I wanted to find out which of 12 crystals of space group Pm that contain phosphorus had a shear modulus of 31 GPa, within 2 GPa. The candidates were calculated one at a time with PET-OMAD-S in UPET 0.3.1.

For each candidate, the formation energy was known from earlier calculations. The values were as follows.

```
candidate,formation energy (eV/atom)
Al2Ga2P3N,-0.41
Ga2In4AsP5,-0.25
AlIn5B2P8,-0.07
TaNb3BiAsP2,-0.57
In8As7P,-0.20
Zr4As5P3,-0.97
AlGa3As2P2,-0.39
Al2GaIn2As3P2,-0.32
Cd3Pd3P2,-0.28
In4As2PN,-0.05
Al3SbAs3P,-0.20
Al4AsP3,-0.26
```

Earlier results for crystals of space group Pm that contain phosphorus showed that those with a higher formation energy mostly had a lower shear modulus, and this was used to guide the choice of candidates.

I started with Al3SbAs3P, which gave 27 GPa. This was too low, so a crystal with a lower formation energy was chosen next: Ga2In4AsP5, whose formation energy was -0.25 eV/atom. It gave 32 GPa. This identified the crystal that had been sought, so no more candidates were checked.